The task is to find which of 10 crystals that contain nitrogen has an elastic constant C11 of 524.16 GPa, within 10.00 GPa. We calculate the elastic constant C11 one candidate at a time with PBEsol in VASP.

Earlier calculations give the formation energy of each candidate, as listed below.

| candidate | formation energy (eV/atom) |
|---|---|
| Sc3NbN4 (Pm-3m) | -1.95 |
| MgTiN2 (I-42d) | -1.34 |
| InN (rock salt) | 0.13 |
| Hf2NbCN2 (P3m1) | -1.51 |
| LaScInN3 (I4mm) | -1.02 |
| ZrTiN2 (P4/mmm) | -1.88 |
| HfZnGa2N4 (I-42m) | -0.77 |
| YInN2 (I4_1/amd) | -0.87 |
| Ti2CN (P4/mmm) | -1.46 |
| Pt2NCl (P-4m2) | 0.29 |

Earlier results show a trend within crystals that contain nitrogen. A higher formation energy mostly comes with a lower elastic constant C11, which points to the next candidate. The first calculation, for Pt2NCl, returns an elastic constant C11 of 197.86 GPa. Too low. The next choice is MgTiN2, with a lower formation energy of -1.34 eV/atom, and it returns 204.62 GPa. That is too low, so the next candidate has a lower formation energy: Sc3NbN4, at -1.95 eV/atom. It gives 526.50 GPa. That value meets the target, which identifies this crystal and ends the search.